Which of 10 crystals that contain indium has a band gap of 2.9 eV, within 0.1 eV? The band gap is calculated with PBE0@PBE in GPAW, one candidate at a time. All calculations used structures relaxed earlier with LDA.

The candidates and their known mean atomic mass are as follows.

<table>
<tr><th>candidate</th><th>structure</th><th>mean atomic mass (u)</th></tr>
<tr><td>GaIn2N3</td><td>P3m1</td><td>56.90</td></tr>
<tr><td>AlGaIn2Sb4</td><td>Pmm2</td><td>101.67</td></tr>
<tr><td>AlGaIn2P4</td><td>Pmm2</td><td>56.28</td></tr>
<tr><td>Al2InP3</td><td>P3m1</td><td>43.62</td></tr>
<tr><td>ZnIn2O4</td><td>spinel</td><td>51.29</td></tr>
<tr><td>YInAg2Se4</td><td>I-4</td><td>91.92</td></tr>
<tr><td>AlGaIn2As4</td><td>Pmm2</td><td>78.25</td></tr>
<tr><td>Zn2AlGa2InO8</td><td>Pm</td><td>38.57</td></tr>
<tr><td>InP</td><td>zinc blende</td><td>72.90</td></tr>
<tr><td>YInAg2Te4</td><td>I-4</td><td>116.23</td></tr>
</table>

For crystals that contain indium, earlier results link a higher mean atomic mass to a smaller band gap in most cases. The choice follows this rule.

Starting with AlGaIn2Sb4 gives a band gap of 1.5 eV.

The value lies below the target, so GaIn2N3 is chosen for its lower mean atomic mass, 56.90 u. It yields 1.7 eV.

The value falls short of the target, so the next candidate has a lower mean atomic mass. Zn2AlGa2InO8, at 38.57 u, gives 4.3 eV.

Following a linear estimate, the target should lie at a mean atomic mass of about 48.44 u. No remaining crystal is closer to this than ZnIn2O4, at 51.29 u. Its result is 3.8 eV.

This is too high, so the next candidate has a higher mean atomic mass: AlGaIn2P4, with 56.28 u. It gives 2.9 eV.

This is within the tolerance, and the search stops at this crystal after five runs.